I want to know at which strain along [001] under uniaxial stress the mean nearest-neighbour distance of GaInO3 (Cm) reaches 1.9549 Å, within 0.0004 Å. I answer this with PBEsol calculations in Quantum ESPRESSO. The available runs cover 0, +1, +2 and +3 % and nothing in between.

The first run, at 0 %, gives 1.9525 Å. With the value too low, I used what is known from physics: stretching a crystal usually moves its atoms apart. That pointed me to +1 %, and the run gave 1.9551 Å. This lies close enough to the target of 1.9549 Å, and I stopped after two runs.